Which of 12 sheets that contain gallium has a band gap of 2.446 eV, within 0.100 eV? The band gap is calculated with r2SCAN in the unnamed plane-wave code, one candidate at a time. Each candidate's mean nearest-neighbour distance is already known from earlier calculations, as listed below.

```
candidate      mean nearest-neighbour distance (Å)
GaSe                                          2.45
GaGeSbTe4                                     2.86
AlGaIn2Se4                                    2.55
Ga3Tl3Te3Se2S                                 2.61
GaTe                                          2.55
GaAlN2                                        1.80
GaNiS2BrCl                                    2.33
Ga2TeSe                                       2.50
Ga6Se5S                                       2.42
GaS                                           2.33
Ga2In2Te2SeS                                  2.52
GaIn3S4                                       2.45
```

Earlier results for sheets that contain gallium suggest that a larger mean nearest-neighbour distance usually comes with a smaller band gap. The search uses this.

Starting with GaGeSbTe4 gives 0.000 eV. Below the target. GaS has a smaller mean nearest-neighbour distance, 2.33 Å, and gives 2.797 eV. A linear estimate from the last two results gives a mean nearest-neighbour distance of about 2.40 Å. The closest remaining candidate is Ga6Se5S, with 2.42 Å. It gives 2.513 eV. That matches 2.446 eV within the tolerance. The search stops after three runs.